### Screening crystals with the cubic perovskite structure for a target elastic constant C11

Among 8 crystals with the cubic perovskite structure, which reaches an elastic constant C11 of 52 GPa to within 9 GPa? CP2K 2026.2 calculations with PBE, one candidate at a time, will tell.

Table: volume per atom of each candidate, from earlier calculations.

| candidate | volume per atom (Å³) |
|---|---|
| ZrSnO3 | 14.664 |
| ZrGeO3 | 14.199 |
| SrZrO3 | 14.658 |
| KSnF3 | 21.414 |
| BaRuO3 | 13.498 |
| PbTiO3 | 12.597 |
| CsHgCl3 | 31.742 |
| SrHfS3 | 24.532 |

Among crystals with the cubic perovskite structure, a larger volume per atom has mostly gone with a lower elastic constant C11 in earlier results, and the search uses this.

The calculation for SrZrO3, the first candidate, yields 312 GPa.

The value exceeds the target, so the next candidate has a larger volume per atom. CsHgCl3, at 31.742 Å³, gives 46 GPa.

This crystal is the one sought, and the search ends here.